Screening crystals that contain ruthenium for a wanted density of states near the Fermi level

The question here is which of 13 crystals that contain ruthenium has a density of states near the Fermi level of 1.41 states/eV per atom, within 0.05 states/eV per atom. We calculate the density of states near the Fermi level for one candidate at a time with LDA in SIESTA. These calculations start from structures that had already been relaxed with PBEsol. Here are the candidates with their known mean atomic mass:

| candidate | mean atomic mass (u) |
|---|---|
| CoRuB2 (P2_1/m) | 45 |
| Co3Ni2IrRu2 (Pmmm) | 86 |
| Co3Ru4 (R-3m) | 83 |
| Al4NiIrRu2 (Pmm2) | 70 |
| Ru4N3 (I4/mmm) | 64 |
| CoNiRu (Imm2) | 73 |
| CoNiRu (I4mm) | 73 |
| Sr2ZrRuO6 (I4/m) | 46 |
| NiCuRu2 (R-3m) | 81 |
| ZrRu2N3 (I4/mmm) | 56 |
| TaRuPb2O6 (P4/mmm) | 79 |
| Sr2RuSnO6 (P4/mmm) | 49 |
| RuWO5 (Amm2) | 52 |

In earlier results for crystals that contain ruthenium, the crystals with a higher density of states near the Fermi level were mostly the ones with a higher mean atomic mass, so we use the mean atomic mass to guide the search.

We start with Sr2ZrRuO6, which gives 0.30 states/eV per atom.

That is too low, so we pick a crystal with a higher mean atomic mass next: TaRuPb2O6, whose mean atomic mass is 79 u. It gives 0.37 states/eV per atom.

Since that falls short, we go for a higher mean atomic mass. Co3Ni2IrRu2, with a mean atomic mass of 86 u, gives 1.39 states/eV per atom.

This is close enough to the target of 1.41 states/eV per atom, so the search ends with this crystal after three runs.